The minimum direct gap of crystals of space group I-4: a search for a given value

Which of 9 crystals of space group I-4 has a minimum direct gap of 7.092 eV, within 0.100 eV, is examined here with PBEsol in GPAW, the minimum direct gap being calculated for one candidate at a time. The calculations were carried out on structures that had already been relaxed with PBE.

For all candidates the mean atomic mass is available beforehand, as given below.

| candidate | mean atomic mass (u) |
|---|---|
| ZrHfGe2O8 | 45.2 |
| CaTiSnPbO6 | 51.0 |
| ZnAg2SiSe4 | 78.1 |
| Hf2SiGeO8 | 48.8 |
| ZrHfSi2O8 | 37.8 |
| GaPSe4 | 69.4 |
| ZrHfSn2O8 | 52.9 |
| BeSO4 | 17.5 |
| InAgMo2O8 | 45.2 |

For crystals of space group I-4, it is known from earlier results that the minimum direct gap is mostly smaller where the mean atomic mass is higher. This relation served as a guide in the search.

A value of 0.805 eV is found for the first candidate, InAgMo2O8. This result is too low, so a crystal with a lower mean atomic mass is taken next: BeSO4, with a mean atomic mass of 17.5 u. It gives 7.031 eV. The target of 7.092 eV is reached within the tolerance, and the search was completed after two runs with this crystal.